### Solution: the biaxial strain in the (100) plane needed for a given band gap of ZnCoSiO4 (Imma)

At which biaxial strain in the (100) plane does the band gap of ZnCoSiO4 (Imma) reach 0.525 eV, within 0.004 eV? Calculations with PBEsol in VASP answer this. Only the settings -2, -1, 0, +1 and +2 % are available for the runs, so the answer has to be one of these.

At 0 %, the first calculation gives 0.563 eV. The value is above the target. With only one run, the direction is not yet known, so we try +2 % as well and obtain 0.524 eV. The search is therefore complete after two runs, with the result within the tolerance. If we interpolate between the runs, exactly 0.525 eV corresponds to about +1.95 %.